**The strain along [001] under uniaxial stress that gives ZrTi3O8 (P2) a chosen band gap**

The task is to find a strain along [001] under uniaxial stress for ZrTi3O8 (P2). At that strain along [001] under uniaxial stress, the band gap should be 3.27 eV, within 0.01 eV. Calculations with r2SCAN in VASP 6.6.1 answer this. The settings at which a calculation may be performed are restricted to -1.6, -0.8, 0, +0.8 and +1.6 %.

The search begins at +0.8 %. There the value is 3.15 eV. This is too low. One run does not show which way to go. So the second run is at -0.8 %. It gives 3.23 eV. Draw a straight line through the last two results. It meets the target near -1.60 %. The closest setting is -1.6 %, which gives 3.27 eV. This result is within the tolerance. In total the search used three runs.